Target: band gap of Cs2SnCl6 (Fm-3m) equal to 2.80 eV, tolerance 0.10 eV. Variable: share of Cl replaced by Br. Method: r2SCAN. Program: VASP. Runs are available only at the following settings: 0, 33.3, 66.7, 83.3 and 100 %.

First run: setting 33.3 %, result 2.53 eV.

Since the value falls short of the target and a single point gives no slope, a run at 66.7 % follows. Result: 2.00 eV.

Direction wrong. Next run on the opposite side, at 0 %: 3.20 eV.

The search ends without a setting that satisfies the tolerance. Adjacent settings 0 % and 33.3 % bracket the target of 2.80 eV, but both miss it by more than the tolerance. 33.3 % comes closest, with 2.53 eV. By linear interpolation, the target would be reached at about 20 %.